Finding the right share of Al replaced by In for a chosen density in AlN (zinc blende)

The aim is to find the share of Al replaced by In that gives AlN (zinc blende) a density of 6.3 g/cm³, within 0.2 g/cm³. This is worked out with a series of calculations using PET-MAD-S 1.6 in UPET. Results can be obtained for 0, 25, 50, 75 and 100 % and nothing in between.

To begin with, a run at 100 % gives 6.9 g/cm³. The opening run sat at one end of the range of settings, and its value was too high. With only one direction left to explore, we move to 50 %, which produces 5.5 g/cm³. On a straight line through the last two points, the target sits at about 79 %. The closest setting available is 75 %, with a result of 6.3 g/cm³. That is close enough, and the search ends.